The question addressed was at what share of Se replaced by S the mean nearest-neighbour distance of VTl3Se4 (I-43m) would be 2.59 Å, with a tolerance of 0.01 Å. It was answered by a series of PBEsol calculations in Quantum ESPRESSO. No settings other than 0, 25, 50, 75 and 100 % could be used for the runs.

The first run, at 75 %, gave 2.49 Å. The value was below the target. To establish the direction of change, a second run was made at 100 %, and it gave 2.48 Å. Since the previous step moved away from the target, the setting was changed to 50 %, on the opposite side. The result was 2.50 Å. The change was in the right direction but insufficient, so the setting was moved on to 25 %, which gave 2.51 Å. Although the previous step moved towards the target, it fell short, and a run at 0 % followed. The result was 2.59 Å. This value satisfied the tolerance set for the target, and the search finished after five runs in total.